Our task is to find, among 10 crystals that contain oxygen, a crystal with a mean nearest-neighbour distance of 1.9590 Å, within 0.0100 Å. Each candidate is calculated in turn with PBEsol, using VASP. As a guide, the following table gives the known mean atomic mass of each candidate.

```
candidate,structure,mean atomic mass (u)
BaSr2Ru3O9,P4/mmm,50.65
ScAl2GaO6,I-42m,26.46
NaPb2BiO6,P4mm,74.24
Sc3NO3,R-3m,28.12
BaZr2PbO6,P4mm,62.30
ZnAl4CdO8,F-43m,29.55
TaNbTl2S5O,Pmmm,85.89
Hf2TaAlO8,I-4,57.74
Zn8SeS6O,F-43m,50.65
Zr2NbSiO8,P-4m2,35.95
```

Among crystals that contain oxygen, a higher mean atomic mass has mostly gone together with a larger mean nearest-neighbour distance in earlier results. We use this trend to decide which candidate to try next.

1. Beginning with BaSr2Ru3O9, we find a mean nearest-neighbour distance of 2.1192 Å.
2. As the last result is too high, we pick Zr2NbSiO8, whose mean atomic mass of 35.95 u is lower, and find 1.9747 Å.
3. The straight line through the two most recent results reaches the target at a mean atomic mass of about 34.35 u. Choosing the nearest remaining crystal, ZnAl4CdO8 with 29.55 u, we find 1.9400 Å.

At this point the search can go no further. The rule we have followed, together with what the calculations have shown, puts the mean atomic mass of the wanted crystal somewhere between 29.55 u and 35.95 u, yet none of the remaining candidates lies there. Of everything computed in the three runs, the value for Zr2NbSiO8 came closest, at 1.9747 Å.